For PtSnSe4 (single layer), the mean nearest-neighbour distance depends on the biaxial strain in its plane. The aim is a mean nearest-neighbour distance of 2.539 Å, within 0.001 Å. We calculate it with PBEsol in VASP. The choice of setting is limited. A run can be made at -2, -1, 0, +1 and +2 % only.

The first setting is +2 %. It gives 2.552 Å. So far the result is too high. It is known that stretching a crystal usually moves its atoms apart. The search therefore moves to +1 %. The value there is 2.546 Å. A linear estimate from the last two results points to about −0.2 %. We take the closest setting, 0 %, and obtain 2.539 Å. The result is close enough to 2.539 Å. The search is complete after three runs.